This entry records a search among 9 crystals that contain aluminium for one with a refractive index of 2.060, to within 0.040. Candidates are calculated one after another using r2SCAN in the unnamed code.

The candidates and their band gap, as obtained in earlier calculations, are as follows.

```
candidate            band gap (eV)
Al3CuAs2Se2 (P-4m2)          1.392
Zn2AlAgSe3S (Cm)             1.841
Sc3AlGaInN6 (Cm)             1.707
ZnAlNO (Pmc2_1)              2.482
Al2Ga3InP6 (C2)              1.875
AlGaTe5 (I-4)                1.517
Al3SbAs2 (I-4m2)             1.507
AlI3O9 (P6_3)                3.997
Sc2AlInO6 (R3)               4.535
```

For crystals that contain aluminium, previous results indicate that the refractive index is mostly lower when the band gap is larger. This is used to order the candidates. The search began with Al3SbAs2. Its refractive index came out as 3.003. The result exceeds the target. The next candidate is therefore AlI3O9, whose band gap is larger at 3.997 eV. Its result was 1.941. Too low. Following the rule of thumb, ZnAlNO was chosen next for its smaller band gap of 2.482 eV, and it gave 2.042. This identifies the crystal in question, and no further candidates were examined.